### Determination of the biaxial strain in the (001) plane at which CdAuPdPt (P2/m) attains a target Fermi velocity

For CdAuPdPt (P2/m), the biaxial strain in the (001) plane giving a Fermi velocity of 6.158 ×10⁵ m/s, with a tolerance of 0.020 ×10⁵ m/s, was searched for. The calculations were carried out at the PW91 level using FLEUR. Structural relaxation had been performed with PBEsol before the calculations reported here. The accessible settings are restricted to -1.5, 0, +1.5 and +3 %, and no runs are possible at any other value.

At 0 %, a value of 5.941 ×10⁵ m/s was obtained in the first run.

With the value below the target and only one run available, a second point was required. At -1.5 %, 6.168 ×10⁵ m/s was obtained. The target of 6.158 ×10⁵ m/s is thus met within the tolerance, and the search is ended after two runs.